We ask at which biaxial strain in the (001) plane the minimum direct gap of SnS (Pnma) reaches 1.135 eV, within 0.005 eV, and answer this with calculations using LDA in SIESTA. A prior relaxation with r2SCAN supplies the crystal structures for these calculations. Runs are available at -1.6, -0.8, 0, +0.8 and +1.6 % and at no other settings.

Starting at 0 %, we find 1.156 eV. This is too high, and a single run does not show which way to go, so a second run follows at -1.6 %. It gives 1.109 eV. A linear estimate places the target at about -0.71 %. Taking the nearest available setting, -0.8 %, we obtain 1.133 eV. With this result inside the tolerance, the search concludes.